We want to find the strain along [11-20] under uniaxial stress at which NiO (R-3m) has a volume per atom of 9.235 Å³, within 0.009 Å³. To find it, we use calculations with rigid-ion Morse, carried out in LAMMPS 22 Jul 2025. Calculations are available only at the following settings: -2, -1, 0, +1 and +2 %.

The search begins at 0 %, where the result is 9.193 Å³.

The value so far is too low. Since stretching a crystal usually gives it more volume, the next setting should lie on the side this indicates, so we try +1 %. It gives 9.239 Å³.

That is close enough to 9.235 Å³, and the search stops after two runs.

An interpolation between the runs places a value of exactly 9.235 Å³ at roughly +0.91 %.